## Selection of a crystal by minimum direct gap from crystals that contain sulfur

The target was a minimum direct gap of 2.323 eV, within 0.100 eV, among 12 crystals that contain sulfur. Calculations used HSE06 in VASP, one candidate at a time. Structure relaxation had been done earlier with PBE.

The mean atomic mass of each candidate was already known and is listed below.

| candidate | structure | mean atomic mass (u) |
|---|---|---|
| K3NaLi4S4 | P-43m | 24.7 |
| CaS | rock salt | 36.1 |
| SrCuBiS3 | Cmcm | 76.1 |
| Cd2TeS | P3m1 | 96.1 |
| Na2LiSc3S6 | P2/m | 31.7 |
| MgPbSeS | R3m | 85.6 |
| ZnAlInS4 | R3m | 47.9 |
| Ti3PtS8 | R-3m | 49.6 |
| ZnCd3Se2S2 | P3m1 | 78.1 |
| Cd4TeSeS2 | P3m1 | 90.0 |
| Mg2HgTe2S | P3m1 | 89.4 |
| YTlS2 | R-3m | 89.4 |

Earlier results for crystals that contain sulfur showed that those with a higher mean atomic mass mostly had a smaller minimum direct gap. This trend guided the choice of candidates.

1. The first candidate was MgPbSeS, with a calculated minimum direct gap of 1.728 eV.
2. Since the value fell short of the target, ZnCd3Se2S2 was chosen for its lower mean atomic mass of 78.1 u. Its result was 1.734 eV.
3. Below target, so the search moved to a lower mean atomic mass: Ti3PtS8 (49.6 u) gave 0.846 eV.
4. The rule of thumb failed for Ti3PtS8, whose result lay further from the target. The mean atomic mass was therefore not the whole story, and the search proceeded. Since the value fell short of the target, K3NaLi4S4 was chosen for its lower mean atomic mass of 24.7 u. Its result was 3.685 eV.
5. The last two results, joined by a straight line, pointed to a mean atomic mass of about 36.6 u. Among the remaining crystals, CaS was closest at 36.1 u, giving 4.350 eV.
6. The result for CaS moved away from the target, against the rule of thumb, so the mean atomic mass was not all that counted. The search continued. Since the value exceeded the target, ZnAlInS4 was chosen for its higher mean atomic mass of 47.9 u. Its result was 2.372 eV.

The match was found here, after six runs.